We want to find the thickness of a film with (010) faces at which CaAl2O4 (P2_1/m) has a mean nearest-neighbour distance of 1.9333 Å, give or take 0.0009 Å. The runs use PBEsol in Quantum ESPRESSO 7.5. You can choose from 3.8, 5.7, 7.5 and 9.4 Å. Other settings cannot be run.

Running at 3.8 Å first, we obtain 1.9203 Å.

With the first run at the end of the range already too low, every remaining candidate lies on one side. The workflow picks 7.5 Å and obtains 1.9338 Å.

The result of 1.9338 Å at 7.5 Å is within tolerance, and the search ends here after two runs.